The task was to find, by calculation with AM05 in VASP, the biaxial strain in the (001) plane at which WO3 (ReO3 type) has a volume per atom of 13.92 Å³ within 0.03 Å³. Keep in mind that we can run it at -1, -0.5, 0, +0.5 and +1 %, and at no other setting.

At 0 %, the first calculation gave 13.81 Å³. The value so far is too low. Since stretching a crystal usually gives it more volume, the next setting belongs on the side that corrects this, so I tried +0.5 %, which gives 13.94 Å³. That meets the target within the tolerance, so there was no need to go further. In all, the search used two runs. Between the runs, an interpolation puts exactly 13.92 Å³ at about +0.423 %.